### Search over share of Cl replaced by Br for a target lattice parameter a in YTaCl8 (P2)

Objective: a lattice parameter a of 6.335 Å ± 0.020 Å for YTaCl8 (P2), reached by adjusting the share of Cl replaced by Br. Method: PBE+D3(BJ), run in VASP. No settings other than 0, 37.5, 50, 87.5 and 100 % can be run.

The initial calculation is made at 100 % and returns 6.611 Å. Setting 87.5 % was chosen next. The first run, at the end of the available range, had given a value above the target, which leaves only settings on one side. The run with 87.5 % gives 6.549 Å.

A straight line through the last two runs reaches the target at about 44 %. The nearest available setting, 50 %, gives 6.401 Å. The last two runs, joined by a straight line, point to roughly 33 %. Run at 37.5 %: 6.344 Å. The search ends here, since the result is close enough to the target. Total: four runs.